We look for the strain along [100] under uniaxial stress that brings the density of Sc4Al3GaN8 (Pm) to 4.583 g/cm³, to within 0.005 g/cm³, calculating with PET-OMAD-S in UPET 0.3.1. The settings available for the runs were -2, -1, 0, +1 and +2 %, and no others.

The search begins at 0 %, with a result of 4.611 g/cm³. The value so far is too high. Since stretching a crystal usually lowers its density, the next setting should lie on the side that corrects this, so we try +1 %, which gives 4.584 g/cm³. The result is within the tolerance, so the search is complete after two runs in total.